Among 14 crystals of space group C2/m, the aim is one with a Debye temperature of 331.67 K, give or take 20.00 K. The Debye temperature is calculated with PET-OMAD-S in UPET for one candidate after another.

The table below lists the mean nearest-neighbour distance of each candidate, taken from earlier calculations.

| candidate | mean nearest-neighbour distance (Å) |
|---|---|
| Ta3Mo4 | 2.715 |
| LaAg2PS4 | 2.565 |
| Hf6C5 | 2.226 |
| TiMo5N6 | 2.136 |
| Si | 2.337 |
| Hf4CN3 | 2.247 |
| Cd4TeSe2S | 2.759 |
| Zr3MoC4 | 2.253 |
| WAs2 | 2.535 |
| Ge3SnSe4 | 2.771 |
| TiNb2Al9 | 2.696 |
| YTlTeS | 2.916 |
| Ca2MgC3N6 | 1.514 |
| Ti4Fe2O | 1.981 |

Among crystals of space group C2/m, a larger mean nearest-neighbour distance has mostly gone together with a lower Debye temperature in earlier results, and that pattern guides the search. The first candidate is Ti4Fe2O, and its Debye temperature comes out as 558.71 K. Too high, then. Next is WAs2, whose mean nearest-neighbour distance of 2.535 Å is larger, and it yields 350.12 K. This crystal fits, and the search ends here.